We search for the thickness of a film with (110) faces that brings the band gap of AlN (zinc blende) to 2.66 eV ± 0.01 eV. All runs use PBE in the unnamed code. The available settings are 6.2, 9.3, 12.4 and 15.6 Å. No other settings can be run.

First run: 15.6 Å, giving 2.71 eV. The search started at an end of the range. That result is too high. The remaining settings all lie on one side. We run 12.4 Å next and obtain 2.66 eV. The target is met within the tolerance, and the search is complete.